# The strain along [010] under uniaxial stress required for a given volume per atom of Al4GaP5 (Imm2)

The question considered here is at which strain along [010] under uniaxial stress the volume per atom of Al4GaP5 (Imm2) reaches 20.78 Å³, to within 0.01 Å³. It is answered by calculations with PBE in the unnamed plane-wave code. The available settings are restricted to -1, -0.5, 0, +0.5 and +1 %, and no intermediate values can be computed.

Starting at 0 %, one obtains 20.89 Å³. The next run uses −1 % and gives 20.78 Å³. This setting was chosen because the value so far was too high, and stretching a crystal usually gives it more volume. The deviation from the target is within the tolerance, and the search ends here.